Finding the biaxial strain in the plane normal to [111] that gives Mg2Sn (Fm-3m) a wanted volume per atom

We want the volume per atom of Mg2Sn (Fm-3m) to come to 25.83 Å³, within 0.06 Å³, by changing the biaxial strain in the plane normal to [111]. Calculations with PBE in the unnamed plane-wave code show when it does. Keep in mind that runs can be done at -1.57, -1.2, 0 and +2.21 % and nowhere in between.

The search begins at 0 %, which gives 26.41 Å³.

The value is too high. Since stretching a crystal usually gives it more volume, the next setting to try is −1.2 %, which gives 25.94 Å³.

Draw a straight line through the last two results: it hits the target near −1.48 %. The nearest setting we can use is −1.57 %, and it gives 25.80 Å³.

This meets the target within the tolerance, and the search ends.